Reaching a chosen volume per atom in NiPd5Te6 (P-3m1) by adjusting the strain along [0001] under uniaxial stress

At which strain along [0001] under uniaxial stress does NiPd5Te6 (P-3m1) attain a volume per atom of 21.29 Å³, within 0.01 Å³? PBE calculations in VASP 6.6.1 address this. We considered exclusively the values -2.25, -1.5, -0.75 and 0 %.

At 0 %, the initial calculation yields 21.46 Å³. At this stage the result is too high. It is known that stretching a crystal usually gives it more volume. The search therefore moves to -1.5 %, which yields 21.35 Å³.

From a straight line through the two latest results, the target lies near -2.32 %. We use -2.25 %, the closest setting, and obtain 21.29 Å³. The result agrees with the target of 21.29 Å³ within the tolerance, and the search is complete.